### Determining the biaxial strain in the (0001) plane that yields a target mean nearest-neighbour distance in Sc3InN4 (R-3m)

This section seeks the biaxial strain in the (0001) plane for which Sc3InN4 (R-3m) attains a mean nearest-neighbour distance of 2.235 Å, allowing a deviation of 0.002 Å. The mean nearest-neighbour distance is calculated with PBEsol using VASP 6.6.1. Runs were possible at -3, -2, -1 and 0 % only, and the discussion below is confined to these settings.

Beginning at 0 %, the first run returns 2.246 Å. At -2 %, the calculation gives 2.224 Å. This setting was selected because the preceding value was too high and because stretching a crystal usually moves its atoms apart. A straight line through the last two results reaches the target at about -1.0 %. The nearest available setting is -1 %, which gives 2.235 Å. The result agrees with the target of 2.235 Å to within the tolerance, so no further runs are required.

In summary, the complete sequence of runs is set out in the following table.

| strain (%) | mean nearest-neighbour distance (Å) |
|---|---|
| 0 | 2.246 |
| -2 | 2.224 |
| -1 | 2.235 |